The aim is to find the biaxial strain in the (0001) plane at which the volume per atom of GaAlN2 (P3m1) reaches 11.042 Å³, within 0.020 Å³. Calculations with PBEsol in VASP are used. Only the settings 0, +0.8, +1.6 and +2.4 % are accessible to the calculations.

We start at +2.4 % and obtain 11.298 Å³. The value so far is too high. Since stretching a crystal usually gives it more volume, the next setting is +1.6 %, which gives 11.171 Å³. A straight line through the last two runs reaches the target at about +0.79 %. The nearest available setting, +0.8 %, gives 11.043 Å³. The run at +0.8 % gives 11.043 Å³ and meets the target of 11.042 Å³, after three runs.